Target: a maximum zone-centre phonon frequency without LO shift of 333.6 cm⁻¹ for GaInP2 (P3m1), within 0.4 cm⁻¹, reached by adjusting the biaxial strain in the (0001) plane. Method: MACE-MPA-0, in MACE 0.3.16. The possible settings for a run are limited to -1.6, -0.8, 0, +0.8 and +1.6 %, so the answer has to be found among these values.

A first calculation at 0 % returns 337.6 cm⁻¹. A second run at +1.6 % is needed, as the value is too high and one point alone cannot show which way to go. It yields 333.4 cm⁻¹. With 333.4 cm⁻¹, the run at +1.6 % meets the target. The answer is therefore +1.6 %, found after two runs.